The task is to find the pressure that gives TiSnS4 (P3m1) a mean nearest-neighbour distance of 2.4855 Å, to within 0.0006 Å. The runs use PBE+D3(BJ) in VASP 6.6.1. Calculations are available only at the following settings: 0, 0.5, 1, 1.5 and 2 GPa.

The search begins at 1 GPa, with a result of 2.4902 Å.
So far the result is too high. It is known that pressure usually brings the atoms closer together. The search therefore continues with 1.5 GPa and obtains 2.4872 Å.
The linear estimate from the last two runs is about 1.78 GPa. We take 2 GPa, the nearest setting available, and obtain 2.4842 Å.
No available setting reaches the tolerance. The results for 1.5 GPa and 2 GPa, which are neighbours, lie on either side of the target of 2.4855 Å. Choosing the closer one gives 2 GPa with 2.4842 Å. On a straight line between them the target lies at about 1.78 GPa.

The following table summarises each of these runs in the order in which they were made.

| pressure (GPa) | mean nearest-neighbour distance (Å) |
|---|---|
| 1 | 2.4902 |
| 1.5 | 2.4872 |
| 2 | 2.4842 |